## Screening crystals that contain oxygen for a target mean nearest-neighbour distance

Using LDA in CP2K, the mean nearest-neighbour distance is calculated for candidates from 12 crystals that contain oxygen in turn until one lies within 0.0100 Å of 2.1913 Å.

Known values of mean atomic mass for all candidates are listed here.

```
candidate,structure,mean atomic mass (u)
CaTi2PbO6,P4mm,43.90
Sc3Ti2N3O4,I-4m2,28.05
TiSnO4,P-42_1m,38.43
MgGeO3,P4mm,28.99
SiPbO3,cubic perovskite,56.66
Mg2ZnHgO4,P4/mmm,47.32
Sn3PbO4,Amm2,78.42
Na3In2CoO6,C2/m,37.79
NaAlO2,P6_3/mmc,20.49
Ga2O3,C2/m,37.49
BiSbN2O,Cc,74.95
MgSb2O6,C2/m,40.42
```

Earlier results for crystals that contain oxygen show that those with a higher mean atomic mass mostly have a larger mean nearest-neighbour distance. This guides the choice of the next candidate.

The search starts with NaAlO2, which gives 1.9518 Å. The value falls short of the target, so the search moves to a higher mean atomic mass. SiPbO3, at 56.66 u, gives 1.9874 Å. To bring the value up, Sn3PbO4 is calculated next, with a higher mean atomic mass of 78.42 u. It yields 2.1916 Å. With this result the target of 2.1913 Å is met, and the search stops after three runs.